We sought the pressure at which the Drude plasma energy of ScSb (rock salt) reaches 2.944 eV, within 0.030 eV, using r2SCAN calculations in the unnamed plane-wave code. Calculations are available only at 0, 1.5, 3 and 6 GPa.

The starting point was 0 GPa, which gave 2.631 eV.

The search began at an extreme setting. That run gave a value below the target. All remaining candidates therefore lie on one side. The next run, at 3 GPa, gives 2.841 eV.

A further step in the same direction, to 6 GPa, gave 3.006 eV.

The search ends without a suitable setting. The neighbouring settings 3 GPa and 6 GPa bracket the target of 2.944 eV. Both results lie outside the tolerance. The nearer result is 3.006 eV, obtained at 6 GPa. Linear interpolation places the target at about 4.9 GPa.